The question here is what biaxial strain in the (001) plane brings the mean nearest-neighbour distance of WMo (Cmm2) to 2.7414 Å, within 0.0010 Å. Runs with PET-OMat-S in UPET 0.3.1 are used to find it. Calculations exist at 0, +1, +2 and +3 %. Settings in between were not run.

A first run is made at +2 %. It gives 2.7327 Å.

This is too low. With one run it is not yet clear which way to go, so a second run is made at +3 %. It gives 2.7274 Å.

A straight line through the last two runs reaches the target at about +0.4 %. The nearest available setting is 0 %, which gives 2.7447 Å.

The last two runs define a straight line that meets the target at about +0.6 %. The nearest setting available is +1 %, where the calculation gives 2.7385 Å.

The results for 0 % and +1 % bracket the target of 2.7414 Å. These are neighbouring settings, and neither gives a result inside the tolerance. The best available is +1 %, which gives 2.7385 Å. Drawing a straight line between the two results, the target would be reached at about +0.5 %.